Which pressure gives Au5Sn (R32) the mean nearest-neighbour distance we want?

The task is to find the pressure at which Au5Sn (R32) has a mean nearest-neighbour distance of 2.865 Å, within 0.004 Å. I use r2SCAN+rVV10 in the unnamed plane-wave code for the calculations. Keep in mind that the calculations cover just 0, 5, 10, 15 and 20 GPa. Values in between were not computed.

I begin with 0 GPa, which yields 2.915 Å.

The current result is too high. I use the fact that pressure usually brings the atoms closer together to choose the side, and run 10 GPa. The result is 2.866 Å.

This is within the tolerance of the target, so I stop here after two runs.